Finding the biaxial strain in the (100) plane that gives ZrVP (Pnma) a wanted mean nearest-neighbour distance

At which biaxial strain in the (100) plane does the mean nearest-neighbour distance of ZrVP (Pnma) reach 2.5179 Å, within 0.0010 Å? To answer this, calculations with r2SCAN in VASP 6.6.1 are run at several settings. In answering it, we can draw only on calculations at -1.5, -1, -0.5 and 0 %, the settings at which runs are possible.

At -1.5 %, the initial run gives a value of 2.4960 Å. The result up to this point is too low. It is known that stretching a crystal usually moves its atoms apart, so the setting has to be shifted accordingly, and with -1 % the calculation gives 2.5040 Å. If the last two results are joined by a straight line, the target falls at about -0.13 %. The closest setting on offer is 0 %, which gives 2.5181 Å. This lies within the tolerance of the target, so the search ends here.